Matching a target Fermi velocity among crystals that contain platinum

The Fermi velocity of 11 crystals that contain platinum is not yet known. One with 6.45 ×10⁵ m/s, within 0.20 ×10⁵ m/s, is wanted. They are calculated one at a time with TM in VASP 6.6.1. The volume per atom of each candidate is known from earlier calculations. The table lists it.

```
candidate              volume per atom (Å³)
PtW (Pmma)                             15.2
CuPt2 (I4/mmm)                         13.8
NbPtRh2 (P4/mmm)                       14.7
PdPtSi (half-Heusler)                  15.2
TaPt3 (Cu3Au type)                     15.5
PtSiGe (half-Heusler)                  16.5
Fe2PtSn (F-43m)                        14.7
TiAl2Pt (P4/mmm)                       15.0
PtIrWMo (Pmmm)                         14.9
NbCo2Pt (Heusler)                      13.4
PtAs (NiAs type)                       17.4
```

Earlier results for crystals that contain platinum show that a larger volume per atom mostly goes with a higher Fermi velocity. This guides the choice among the candidates.

1. The search starts with TaPt3, whose Fermi velocity is 2.54 ×10⁵ m/s.
2. The result is below the target, so a crystal with a larger volume per atom comes next. This is PtAs, with 17.4 Å³. Its result is 6.31 ×10⁵ m/s.

This is the crystal that was sought. The search ends.